Which of the films with (110) faces has the wanted electron affinity?

The aim is to find, among 8 films with (110) faces, a crystal whose electron affinity is 4.7 eV within 0.1 eV. We calculate one candidate after another, using PBEsol in GPAW with local orbitals. Before these calculations, the structures were relaxed with a different method, r2SCAN.

The following table summarises what earlier calculations tell us about the band gap of each candidate.

| candidate | crystal structure | film | band gap (eV) |
|---|---|---|---|
| Ba2YNbO6(110) | Fm-3m | 6.0 Å | 2.319 |
| MgGeP2(110) | I-42d | 8.2 Å | 1.019 |
| CdGeP2(110) | I-42d | 4.0 Å | 1.191 |
| Ta2O5(110) | C2/c | 9.1 Å | 2.889 |
| SnPbTe2(110) | P4/mmm | 12.7 Å | 0.751 |
| SiO2(110) | C222_1 | 4.4 Å | 6.077 |
| SiGe(110) | zinc blende | 15.7 Å, H-capped | 0.868 |
| BAs(110) | zinc blende | 8.4 Å | 0.461 |

For films with (110) faces, earlier results suggest that the electron affinity is mostly smaller where the band gap is larger. We let this guide the search. Starting with SnPbTe2(110), we get 3.5 eV. The result is below the target, so we pick a crystal with a smaller band gap. BAs(110), at 0.461 eV, gives 4.7 eV. This crystal meets the target of 4.7 eV within the tolerance, which ends the search after two runs.